Which pressure gives AlF3 (R-3c) a minimum direct gap of 8.00 eV, to within 0.04 eV? Calculations with PBEsol in GPAW are used to find out. Consider only 0, 2.5, 5 and 10 GPa, since runs at any other setting are not possible here.

A first calculation at 0 GPa gives 7.70 eV. The first value is too low, and it was obtained at an end of the range. Only one direction is left. Setting 2.5 GPa gives 8.01 eV. This meets the target of 8.00 eV within the tolerance. The search ends after two runs.